# Strain along [0001] under uniaxial stress as a control on the volume per atom of NbRu4MoC6 (P-6m2)

My aim in this section is to find the strain along [0001] under uniaxial stress at which NbRu4MoC6 (P-6m2) attains a volume per atom of 10.280 Å³, to within 0.010 Å³. The calculations were done with MACE-MPA-0, using MACE 0.3.16. The available data are limited to the settings 0, +1.5, +3 and +4.5 %.

I started the search at 0 %, where the value comes out as 10.059 Å³. It is known that stretching a crystal usually gives it more volume. With the current value too low, this points me towards +1.5 %, where the result is 10.126 Å³. A linear estimate from the last two results places the target near +4.9 %. I therefore ran at +4.5 %, the closest setting available, which gives 10.274 Å³. The result falls within the tolerance, and three runs were enough to reach it.